## Share of Sc replaced by Al required for a target transverse speed of sound in ScN (rock salt)

This entry documents a search for the share of Sc replaced by Al at which ScN (rock salt) attains a transverse speed of sound of 6.63 km/s (tolerance 0.06 km/s), using LDA in VASP 6.6.1. The search is restricted to the computed settings, namely 0, 50, 75 and 100 %.

Starting at 0 %, the value obtained is 6.26 km/s. A value that is too low at the outermost setting leaves only one direction open. This was the outcome of the first run, and the search continued with 75 %, which gave 6.98 km/s. On a straight line through the last two results, the target lies at approximately 39 %. At 50 %, the closest available setting, the value is 6.62 km/s. This value lies within the tolerance of the target, and the search stops after three runs.